**Search over biaxial strain in the (001) plane for a chosen strain normal to the plane of NiPtGe2 (Pmn2_1)**

The target is a strain normal to the plane of 1.3 % for NiPtGe2 (Pmn2_1), with a tolerance of 0.1 %. The setting varied is the biaxial strain in the (001) plane. Each run uses r2SCAN in VASP. Calculations are available only at -1, -0.5, +0.5 and +1 %.

The starting point is +1 %. There the value is -1.2 %.

A result that is too low calls for a change of setting. The change is chosen because a crystal that is stretched in a plane usually gets thinner across it. +0.5 % is taken next. It yields -0.6 %.

A linear estimate gives about -1.08 %. The run is made at -1 %, as close as the settings allow. The result is 1.3 %.

The tolerance is met. The search took three runs in total.

The following table repeats the runs from the text. Their order matches the order in which they were made.

| strain (%) | normal strain (%) |
|---|---|
| 1 | -1.2 |
| 0.5 | -0.6 |
| -1 | 1.3 |